Screening crystals that contain zirconium by band gap

We search among 10 crystals that contain zirconium for one with a band gap of 0.596 eV within 0.030 eV, computing one candidate at a time with r2SCAN+D3(BJ) in the unnamed code.

For each candidate we already know the mean atomic mass, given below:

```
candidate,mean atomic mass (u)
ZrHf2Te2S4 (C2/m),92.4
ZrTiSe2S4 (Pm),53.2
Zr2Hf3Se7S3 (P3m1),91.1
ZrHf2TiO8 (R3m),52.0
ZrSnS4 (P-3m1),56.4
Zr3Se5S (Cm),77.8
Zr2Hf3SeS9 (Cm),72.4
ZrPtSe2S2 (Pm),84.7
ZrTiS6 (Pm),41.4
ZrSn2Se2S4 (P3m1),68.3
```

Among crystals that contain zirconium, a higher mean atomic mass has mostly gone together with a smaller band gap in earlier results, and the search makes use of this.

We start with ZrSn2Se2S4. The calculation gives 0.893 eV.

To lower the result, we pick Zr3Se5S, whose mean atomic mass is higher at 77.8 u. The calculation gives 0.702 eV.

Drawing a straight line through the last two results, we expect the target at a mean atomic mass of about 83.1 u. The nearest candidate left is ZrPtSe2S2 (84.7 u), which yields 0.824 eV.

The rule of thumb fails for ZrPtSe2S2, so more than the mean atomic mass matters here. We go on with the search. To lower the result, we pick ZrHf2Te2S4, whose mean atomic mass is higher at 92.4 u. The calculation gives 0.605 eV.

That is within the tolerance, so the search has found its crystal.